Among 13 crystals that contain tantalum, the aim is to find a crystal with a density of states near the Fermi level of 1.169 states/eV per atom, within 0.040 states/eV per atom. Each candidate is calculated in turn, using PBE in SIESTA 5.4.2.

The following table gives the mean nearest-neighbour distance of the candidates, taken from calculations made earlier.

| candidate | mean nearest-neighbour distance (Å) |
|---|---|
| TiTa (P4/mmm) | 2.80 |
| TaNbN2 (Pmm2) | 2.23 |
| TaSi (I-4m2) | 2.54 |
| TiTaW2 (P4mm) | 2.76 |
| Ta2CuRu (I4/mmm) | 2.78 |
| Ta2NbMoP4 (Pm) | 2.48 |
| TaMoN2 (Pnnm) | 2.21 |
| Ca2TaSbO6 (P4/mmm) | 2.20 |
| TaNb2N3 (P-6m2) | 2.24 |
| HfTaNi6 (P-6m2) | 2.53 |
| TaWMo2N2 (P4mm) | 2.17 |
| TaNb2C3 (P-3m1) | 2.24 |
| Ta2Mo (I4/mmm) | 2.78 |

Since, among crystals that contain tantalum, the density of states near the Fermi level has mostly been higher where the mean nearest-neighbour distance is larger, the workflow takes this into account when choosing the next candidate.

Beginning with TaMoN2, the workflow obtains a density of states near the Fermi level of 0.462 states/eV per atom. Since the result lies below the target, a crystal with a larger mean nearest-neighbour distance is taken next: TaSi, at 2.54 Å, which gives 0.524 states/eV per atom. The result falls short of the target, so the search moves to TiTa, whose mean nearest-neighbour distance of 2.80 Å is larger. It gives 1.589 states/eV per atom. A linear estimate based on the last two results points to a mean nearest-neighbour distance of about 2.70 Å, so TiTaW2, whose mean nearest-neighbour distance of 2.76 Å is nearest among those left, is calculated next. It gives 1.188 states/eV per atom. This crystal is therefore the one the search was looking for, and the search ends after four runs.